Question: which of 11 films that contain magnesium has an electron affinity of 1.881 eV, within 0.050 eV? The electron affinity is calculated with HSE06 in VASP 6.6.1, one candidate at a time. Relaxation of the structures was done earlier, with PBE. Known band gap, taken from earlier calculations, per candidate:

```
candidate         crystal structure                     film  band gap (eV)
MgZn2CdO4(11-20)               P3m1                    8.4 Å           2.72
CaMg2Bi2(11-20)               P-3m1                    7.2 Å           0.82
Mg2Si(110)                        –  11 Å, Mg at the surface           0.70
Mg6SiGe2(100)                  Immm                    9.1 Å           0.85
CaMg2BiAs(11-20)                  –  10 Å, As at the surface           1.13
MgO(10-10)                 P6_3/mmc                   15.2 Å           4.52
MgTe(110)               zinc blende                   20.7 Å           3.19
SrMgTeSe(11-20)                 R3m                    4.3 Å           2.86
MgAl2N2(11-20)                 R-3m                    4.5 Å           0.92
MgZnSe2(10-10)               P6_3mc                    3.6 Å           3.53
MgGeN2(11-20)                  P3m1                    9.7 Å           1.90
```

For films that contain magnesium, earlier results indicate that the electron affinity is mostly smaller where the band gap is larger. The search uses this to decide which candidate to try.

Run 1 is CaMg2BiAs(11-20). Its electron affinity comes out as 3.028 eV.

The result is above the target. MgZnSe2(10-10) has a larger band gap (3.53 eV) and is tried next. It gives 3.118 eV.

The rule of thumb fails for MgZnSe2(10-10). Its result lies further from the target. Other things than the band gap matter too. Search continues. Since the value exceeds the target, we turn to a crystal with a larger band gap, MgO(10-10) (4.52 eV). Its result is 1.861 eV.

That matches 1.881 eV. Search done after three runs.